The task is to find which of 13 crystals of space group Cm that contain bromine has a formation energy of -2.12 eV/atom, to within 0.04 eV/atom. The formation energy is calculated for one candidate at a time with PBEsol in GPAW.

Earlier calculations give the following values of volume per atom for the candidates.

\begin{tabular}{lr}
\hline
candidate & volume per atom (Å³) \\
\hline
CsAuBr2Cl & 31.84 \\
In4I2BrCl & 31.78 \\
Ge4P2IBr & 22.53 \\
Na4Sb3Br3 & 33.10 \\
Rb2Ge2I3Br3 & 36.99 \\
Zn2CdHgP2BrCl & 25.10 \\
CsSrBr3 & 41.48 \\
K2Ge2I3Br3 & 37.49 \\
Cs2Ge2I3Br3 & 37.51 \\
Ge4As2IBr & 23.76 \\
Ca2Si2AsP2Br3 & 25.73 \\
Li4Sb3Br3 & 27.89 \\
K2Cu2Br3Cl3 & 24.80 \\
\hline
\end{tabular}

Among crystals of space group Cm that contain bromine, a larger volume per atom has generally gone with a lower formation energy in earlier results, and the search is steered accordingly.

The first candidate is Cs2Ge2I3Br3, with a formation energy of -1.16 eV/atom. Being too high, this points towards a larger volume per atom. The candidate CsSrBr3, with a volume per atom of 41.48 Å³, gives -2.14 eV/atom. That matches the target of -2.12 eV/atom, so this is the crystal being looked for.